For Cu3Au5Sn8 (C2/m), the question is which biaxial strain in the (001) plane gives an in-plane stress of −1.2 GPa, within 0.1 GPa. Calculations with MACE-MPA-0, run in MACE 0.3.16, are used to answer it. The runs were limited to -1.5, -0.75, +0.75 and +1.5 %, and any answer has to be chosen from among these settings.

We begin at +1.5 %, where the calculation gives 1.1 GPa. The value so far is too high. Since more stretching needs more tensile stress, the next setting to try is +0.75 %, which gives 0.6 GPa. The last two results, joined by a straight line, reach the target at about −1.95 %. Taking the nearest available setting, −1.5 %, gives −1.2 GPa. This is within the tolerance, so the search ends here.